### Looking among crystals that contain indium for one with the wanted bulk modulus

The question here is which of 12 crystals that contain indium has a bulk modulus of 143.6 GPa, within 6.0 GPa. The bulk modulus is calculated with SevenNet-l3i5 in SevenNet, one candidate at a time. The table below lists the mean nearest-neighbour distance for each candidate, taken from earlier calculations.

```
candidate            mean nearest-neighbour distance (Å)
In2CO (R-3m)                                      2.3801
GaInSe2 (P4/mmm)                                  2.8743
YAlIn2O6 (R3)                                     2.0271
Sc3InN4 (Cmmm)                                    2.2734
Sc4InN5 (Immm)                                    2.2575
Zn2Al2GaInO8 (C2/m)                               1.9733
GaInBi2 (P-4m2)                                   2.8347
VInSi2O8 (I-4m2)                                  1.7134
AlGaInSb3 (P3m1)                                  2.7217
GaIn5Sb4AsP (Cm)                                  2.6851
ZnIn2O4 (spinel)                                  2.1032
In2CdTe2Se2 (C2)                                  2.7146
```

For crystals that contain indium, earlier results suggest that the mean nearest-neighbour distance and the bulk modulus mostly move in opposite directions: a larger mean nearest-neighbour distance tends to mean a lower bulk modulus. I chose the candidates with this in mind. Starting with GaInSe2, the result was 46.8 GPa. Since the result is below the target, I moved to a smaller mean nearest-neighbour distance and took In2CO (2.3801 Å), which gave 104.7 GPa. A straight line through the last two results puts the target at a mean nearest-neighbour distance of about 2.0481 Å. Of the candidates left, YAlIn2O6 comes nearest, at 2.0271 Å, and it gave 148.8 GPa. That matches the target of 143.6 GPa within the tolerance, so this is the crystal I was looking for. It took three runs to find it.